**The biaxial strain in the (001) plane needed for a target in-plane stress in Cs2TeCl6 (Fm-3m)**

Goal: find the biaxial strain in the (001) plane that brings the in-plane stress of Cs2TeCl6 (Fm-3m) to 0.35 GPa, give or take 0.04 GPa. Method: PBEsol, code: CP2K. The setup allows runs at -2, -1, +1 and +2 % and at nothing in between.

Our first setting is -1 %. It gives -0.22 GPa.

Our last value was too low, and since more stretching needs more tensile stress, we know where to look next. The run at +2 % gives 0.36 GPa. That is within the tolerance, so the search ends here.